This part of the data set looks for a crystal among 10 crystals of space group R3 whose mean nearest-neighbour distance is 1.9022 Å, to within 0.0200 Å. Candidates are calculated one after the other with MACE-MPA-0 in MACE.

The table below gives the mean atomic mass of each candidate, which was already known before the search began.

| candidate | mean atomic mass (u) |
|---|---|
| Ru4Si3Ge | 70.15 |
| Ti2MnZnO6 | 31.20 |
| Zr3GaMo3Sn | 93.74 |
| GaCuSn2O6 | 46.67 |
| MgZnGeSnO6 | 37.70 |
| ZnGeSn2O6 | 47.14 |
| MgTi2ZnO6 | 28.14 |
| Ni3PtSi4 | 60.44 |
| AlInSn2O6 | 47.52 |
| Mg2ZrSiO6 | 26.39 |

The choice of candidates followed a trend seen in earlier results for crystals of space group R3, where a higher mean atomic mass mostly comes with a larger mean nearest-neighbour distance.

The search starts with Ru4Si3Ge, whose mean nearest-neighbour distance comes out at 2.4188 Å. That result is too high, so the next candidate is a crystal with a lower mean atomic mass: MgTi2ZnO6, whose mean atomic mass is 28.14 u. It gives 1.9018 Å. With this the search ended, since this crystal meets the target of 1.9022 Å, after two runs in total.